Starting from 10 crystals that contain oxygen, candidates were calculated one by one with PBE+U in VASP to find one with a volume per atom of 17.53 Å³, within 0.30 Å³.

The following table lists the mean atomic mass of each candidate, which was known before any calculation.

| candidate | structure | mean atomic mass (u) |
|---|---|---|
| KFeSe2O8 | P321 | 32 |
| Cr2TlMo4O17 | P-3m1 | 40 |
| CrTlCoO4 | Imma | 54 |
| GdTlO2 | Pnma | 98 |
| VCo2AsO7 | Cm | 32 |
| BaScMnO4 | Pnma | 43 |
| Ti3VIn2O9 | C2/m | 38 |
| V2Zn3O8 | Cmce | 33 |
| LiVOF2 | C2/c | 22 |
| Cs3VMn2O6 | P-1 | 55 |

In earlier results for crystals that contain oxygen, those with a higher mean atomic mass mostly also had a larger volume per atom, and this trend guided the search. First, VCo2AsO7 was calculated, giving 12.43 Å³. This was too low, so a crystal with a higher mean atomic mass came next: Cs3VMn2O6, with a mean atomic mass of 55 u. It gave 20.34 Å³. The straight line through the two latest results met the target at a mean atomic mass of about 47 u, and BaScMnO4, at 43 u, was the nearest candidate left. It gave 17.71 Å³. This crystal satisfied the target within the tolerance, and no further candidates were checked.